Which of 13 films with (110) faces had an ionisation energy of 5.409 eV, within 0.090 eV? We calculated one candidate after another with PBE in GPAW. The geometries used here came from an earlier relaxation with r2SCAN. From earlier calculations, the candidates had the following values of band gap:

```
candidate      crystal structure             film  band gap (eV)
BN(110)              zinc blende            6.4 Å          2.188
ZnSiP2(110)                I-42d            7.6 Å          0.963
Si3Sn(110)                  C2/m  7.7 Å, H-capped          1.750
NaNO2(110)                  Imm2            6.1 Å          2.753
K2SiF6(110)                Fm-3m           11.4 Å          6.864
ScN(110)             zinc blende            5.1 Å          1.100
CdSiBi2(110)               I-42d            4.6 Å          0.422
AlN(110)             zinc blende            7.8 Å          2.373
AlSb(110)            zinc blende           10.9 Å          0.625
PbSe(110)              rock salt            8.8 Å          1.101
CuInS2(110)                I-42d            9.7 Å          0.669
GaN(110)             zinc blende            6.4 Å          1.692
Cd2Sn3O8(110)               C2/m           10.9 Å          0.999
```

The choice was guided by earlier results for films with (110) faces: a larger band gap mostly went with a higher ionisation energy.

1. The ionisation energy of ScN(110), the first candidate, was 3.420 eV.
2. The result was below the target, so AlN(110) came next, at a larger band gap of 2.373 eV. It gave 5.399 eV.

This was the crystal the search had been looking for, found after two runs.